Sought: a crystal, out of 11 crystals of three elements, whose minimum direct gap is within 0.100 eV of 1.151 eV. Method: LAK. Program: VASP 6.6.1. One candidate per run. Lattice parameters and atomic positions come from an earlier relaxation with PBEsol.

Known mean atomic mass of the candidates:

| candidate | structure | mean atomic mass (u) |
|---|---|---|
| ZrHfSe4 | Pc | 97.6 |
| Ga2InN3 | Immm | 49.4 |
| ScGaO3 | Cm | 32.5 |
| GaInN2 | P-4m2 | 53.1 |
| Ca3NCl3 | Pm-3m | 34.4 |
| SiGe4Sn3 | P-43m | 84.3 |
| SnPb4Te5 | I4/mmm | 158.6 |
| AlCuCl4 | Cmmm | 38.7 |
| AlB3N4 | Pm | 14.4 |
| K2TeO3 | P-3 | 42.3 |
| MgZn3O4 | P3m1 | 35.6 |

Earlier results for crystals of three elements show that those with a higher mean atomic mass mostly have a smaller minimum direct gap. This guides the choice of candidates.

Starting with K2TeO3 gives 4.142 eV. Since the result exceeds the target, the search turns to SnPb4Te5, whose mean atomic mass is higher, at 158.6 u. Its result is 0.760 eV. Below target, so the next choice is ZrHfSe4, with a lower mean atomic mass of 97.6 u. It yields 1.186 eV. This meets the target within the tolerance, and the search among the crystals ends here.